Using CP2K 2026.2 and PBE+D3, a series of runs was performed on Au (hcp) to locate the biaxial strain in the (11-20) plane at which its Fermi velocity equals 12.485 ×10⁵ m/s within 0.030 ×10⁵ m/s. Calculations are available only at -1.6, -0.8, 0, +0.8 and +1.6 %.

The search begins at 0 %, where the result is 12.222 ×10⁵ m/s. As the value falls short of the target and the direction is not yet known, the next run is placed at +0.8 %. It gives 12.406 ×10⁵ m/s. The previous step approached the target without reaching it. A run further along, at +1.6 %, gives 12.547 ×10⁵ m/s. The search ends without a setting that satisfies the tolerance. The target, 12.485 ×10⁵ m/s, falls between the results for the adjacent settings +0.8 % and +1.6 %. Of these, +1.6 % comes closest, giving 12.547 ×10⁵ m/s. Interpolating linearly, the target would be reached at approximately +1.25 %.